CaHf2PbO6 (Amm2): pressure required for a given lattice parameter c

This search determined the pressure at which the lattice parameter c of CaHf2PbO6 (Amm2) equalled 8.026 Å within 0.010 Å, using r2SCAN in VASP. At no setting other than 0, 2.5, 5 and 10 GPa was a run possible.

A first calculation at 0 GPa yielded 8.186 Å.

The value so far was too high. Since pressure usually shortens the lattice parameters, the next run used 5 GPa, which gave 8.031 Å. The target of 8.026 Å was thereby met within the tolerance, and the search ended after two runs.